Finding the biaxial strain in the (0001) plane that gave Mg3Zn2CdO6 (P3m1) a set strain normal to the plane

The question was at which biaxial strain in the (0001) plane the strain normal to the plane of Mg3Zn2CdO6 (P3m1) came to −1.03 %, within 0.20 %. This was answered by PBE calculations in VASP. Settings available for the runs: -2, -1, +1 and +2 %. Nothing in between could be run.

Started at −1 %. Result: 0.95 %.

Result too high. Because a crystal that is stretched in a plane usually gets thinner across it, the search moved to +1 %, which returned −1.03 %. That met the target within the tolerance. The search was closed after two runs.